The question here is at which pressure the density of PbTiO3 (P4mm) reaches 8.39 g/cm³, within 0.05 g/cm³. I answered it with PBEsol calculations in VASP 6.6.1. Keep in mind that we can run it at 0, 4, 8 and 16 GPa, and at no other setting.

The first run was at 0 GPa, with a result of 7.99 g/cm³. Up to now the value is too low. It is known that pressure raises the density. Following that, the search moves on to 4 GPa, where the result is 8.37 g/cm³. This result is close enough to 8.39 g/cm³, so no further runs are needed. The search took two runs in total.